Pressure as a control on the density of CaHfAl2O6 (Imm2)

At which pressure would the density of CaHfAl2O6 (Imm2) come to 6.39 g/cm³, within 0.02 g/cm³? We answered this with PET-OMat-S runs in UPET. The available runs covered 0, 3, 6, 9 and 12 GPa and no other settings.

The first run, at 0 GPa, gave 6.00 g/cm³. 6 GPa came next and gave 6.21 g/cm³. It was chosen because the value had been too low and pressure raises the density. A straight line through the last two runs reached the target at about 11.1 GPa. The nearest available setting was 12 GPa, which gave 6.39 g/cm³. It was within the tolerance, so the search stopped there.